## The elastic constant C11 of crystals of space group R-3m: a search for a given value

This search aimed to find, among 12 crystals of space group R-3m, one whose elastic constant C11 came within 10.00 GPa of 75.65 GPa. Each candidate was calculated in turn with PET-OMAD-S using UPET 0.3.1. Before the search, the volume per atom of every candidate was available from earlier work, and these values were tabulated as follows.

```
candidate  volume per atom (Å³)
Al2Cu5Rh                 12.247
Hf4VC5                   11.487
Sc6AlN7                  10.722
GaHgSe2                  21.244
NaYO2                    13.694
ZrHf2N2                  13.788
MgHfAs2                  20.116
W2SiC                    12.486
TlSbTe2                  32.214
LiBiSe2                  23.345
LiHF2                     8.473
Ge2SeS                   20.233
```

For crystals of space group R-3m, a larger volume per atom had mostly coincided with a lower elastic constant C11 in earlier results, so candidates were selected with this in mind.

The search began with Hf4VC5, which gave 472.76 GPa.

The result was too high. A candidate with a larger volume per atom was therefore chosen, TlSbTe2 at 32.214 Å³, and it gave 62.66 GPa.

To bring the value up, the search moved to a smaller volume per atom: GaHgSe2, with 21.244 Å³, gave 99.68 GPa.

As the result lay above the target, LiBiSe2 was taken next for its larger volume per atom of 23.345 Å³, and it gave 74.91 GPa.

With this result the crystal being looked for had been found, after four runs.